We search 11 crystals that contain sulfur for a band gap of 1.2 eV, within 0.1 eV. Each candidate needs its own calculation. These use revPBE+D3(BJ) in VASP 6.6.1. The table below lists the candidates with their known mean atomic mass.

| candidate | structure | mean atomic mass (u) |
|---|---|---|
| CaS | zinc blende | 36.07 |
| Sb4Te5S | P-1 | 115.71 |
| Se2S | C2 | 63.33 |
| SeS2 | C2 | 47.70 |
| Sb8Te10SeS | P-1 | 118.06 |
| AlCuSeS | R3m | 50.39 |
| Zn2SeS | Cm | 60.45 |
| Zn2SeS | P-4m2 | 60.45 |
| NaAlSeS | R3m | 40.25 |
| AlGaS3 | R-3 | 38.58 |
| GaInS3 | R-3 | 56.14 |

Earlier data on crystals that contain sulfur help here. In these, the band gap is mostly smaller where the mean atomic mass is higher. This tells us which candidate to try.

First comes Se2S. The calculated band gap is 0.8 eV.

The last result is too low. We therefore try AlCuSeS, whose mean atomic mass of 50.39 u is lower. This gives 0.4 eV.

Against the rule of thumb, AlCuSeS moved the result away from the target. So the mean atomic mass does not explain everything. The search continues. We are below the target. Next is CaS, with a lower mean atomic mass of 36.07 u. Its result is 4.0 eV.

Draw a straight line through the last two points. It meets the target at a mean atomic mass of about 47.21 u. We take SeS2, with 47.70 u, which gives 1.2 eV.

The value agrees with 1.2 eV within the tolerance. So this crystal is the one we wanted.